### Which of the crystals of four elements has the wanted band gap

The target is a band gap of 2.89 eV, with a tolerance of 0.10 eV, among 12 crystals of four elements. Each candidate is calculated separately with PBEsol in Quantum ESPRESSO. For each candidate, the mean nearest-neighbour distance from earlier calculations is as follows.

```
candidate           mean nearest-neighbour distance (Å)
GaSiCN (P3m1)                                      1.86
NbGaPb2O6 (Amm2)                                   2.04
AlCoNiCu (F-43m)                                   2.44
HfTi2GeO8 (P3)                                     1.79
Zr5HfC3N3 (Cm)                                     2.28
K2NaRhF6 (Fm-3m)                                   2.19
Cs4AgRhC4 (P-3m1)                                  2.23
Hf2TiNbO8 (I-42m)                                  1.97
Al4Ir2Ru2Mo (P3m1)                                 2.48
SrCa2SbN (P4/mmm)                                  2.64
Ga2In3As2N3 (Imm2)                                 2.21
BaTi2PbO6 (Fm-3m)                                  2.14
```

In earlier results for crystals of four elements, the mean nearest-neighbour distance and the band gap mostly move in opposite directions. A larger mean nearest-neighbour distance therefore points to a smaller band gap, and that guides the choice.

Starting with AlCoNiCu, the calculated band gap is 0.00 eV.

Too low. The next candidate is GaSiCN, whose mean nearest-neighbour distance is smaller at 1.86 Å, and it gives 2.85 eV.

With this result inside the tolerance, the search is complete after two runs.